We need the biaxial strain in the (110) plane that brings the strain normal to the plane of Ta3Ga2 (P4/mbm) to −1.0 %, within 0.2 %. Runs are made with PET-OMat-S in UPET. We can run at -2, -1, +1 and +2 % and at no other setting.

The first run is at +2 %. It gives −1.5 %. It is known that a crystal that is stretched in a plane usually gets thinner across it. The value is too low, so −1 % is the next setting. It gives 0.7 %. A linear estimate puts the target near +1.3 %. The run at +1 %, the nearest available, gives −0.7 %. No available setting hits the target. −1.0 % lies between the results of the adjacent settings +1 % and +2 %, and both are outside the tolerance. The nearer one is +1 %, at −0.7 %. A linear estimate places the target at about +1.4 %.